Matching a chosen maximum zone-centre phonon frequency without LO shift within a set of crystals that contain vanadium

The question here is which of 11 crystals that contain vanadium has a maximum zone-centre phonon frequency without LO shift of 702.2 cm⁻¹, within 10.0 cm⁻¹. We calculate the maximum zone-centre phonon frequency without LO shift one candidate at a time, with PET-OMAD-S in UPET 0.3.1. We already have the mean atomic mass of all candidates. Here it is:

| candidate | mean atomic mass (u) |
|---|---|
| Ta4V6SiGe (P-3m1) | 94.18 |
| ZrTiV2Si4 (Pm) | 44.16 |
| TaVSi4 (Amm2) | 57.37 |
| VWC2 (P-6m2) | 64.70 |
| Ta2VSi6 (C222) | 64.59 |
| TaNbV2O10 (P4) | 38.27 |
| Nb4VC5 (R-3m) | 48.26 |
| V2TlS2 (I4/mmm) | 74.08 |
| Ti4V3N7 (C2/m) | 31.60 |
| TiVC2 (P-6m2) | 30.71 |
| VWN2 (Pmm2) | 65.70 |

Previous results for crystals that contain vanadium show maximum zone-centre phonon frequency without LO shift mostly decreasing as mean atomic mass increases, so the candidates are chosen with that in mind. To begin, we calculate V2TlS2 and obtain 425.9 cm⁻¹. The result is below the target. Next is ZrTiV2Si4, whose mean atomic mass is lower at 44.16 u, and it comes out at 478.4 cm⁻¹. That is too low, so we move to a crystal with a lower mean atomic mass: Ti4V3N7, at 31.60 u. It gives 633.8 cm⁻¹. Since we fell short, the next choice is TiVC2, with a lower mean atomic mass of 30.71 u. Its result is 708.0 cm⁻¹. The result lies within the tolerance, which makes this crystal the answer.